### Screening crystals that contain lutetium by minimum direct gap

Question: which of 12 crystals that contain lutetium has a minimum direct gap of 2.8 eV, within 0.2 eV? The minimum direct gap is calculated with HSE06@PBE in GPAW, one candidate at a time. All calculations use structures relaxed earlier with PBE.

The mean atomic mass of each candidate is already known:

```
candidate  structure  mean atomic mass (u)
LuYAl2O6       P-3m1                  41.4
LaLuS3          P3m1                  82.0
LuAlSi2O7       C2/m                  33.6
LaLuTl2S4       C2/m                 106.4
LuGa3O6           Cm                  48.0
LaLu2BiO6         Pm                  79.4
LuBi2ClO4     P4/mmm                  86.5
LuYAl2O6          R3                  41.4
LuAlO3      P6_3/mmc                  50.0
Lu4PClO4        C2/m                  83.0
SrLuGaO4        I4mm                  56.6
CaLu2S4       spinel                  74.0
```

Guide: among crystals that contain lutetium, earlier results link a higher mean atomic mass with a smaller minimum direct gap in most cases.

Starting with LuAlO3, the calculation gives 5.7 eV. Too high, so next a crystal with a higher mean atomic mass: LuBi2ClO4, at 86.5 u. It gives 2.9 eV. This matches the target of 2.8 eV, so this crystal is the one sought. The search ends after two runs.